# Tuning the lattice parameter c of Al2B3PN4 (Cm) by adjusting the pressure

For Al2B3PN4 (Cm), the aim is a lattice parameter c of 3.3733 Å within 0.0060 Å. The pressure is varied, and each setting is calculated with LDA in CP2K 2026.2. Only the settings 0, 1.5, 3, 4.5 and 6 GPa were available for the runs.

The initial setting is 0 GPa, and it gives 3.4050 Å. Because pressure usually shortens the lattice parameters, a result that is too high tells us which side of the range to try next. We therefore choose 3 GPa and obtain 3.3442 Å.

Based on a linear estimate through the last two runs, the target should lie at about 1.6 GPa. At 1.5 GPa, the nearest available setting, the result is 3.3727 Å. This lies within the tolerance, which completes the search.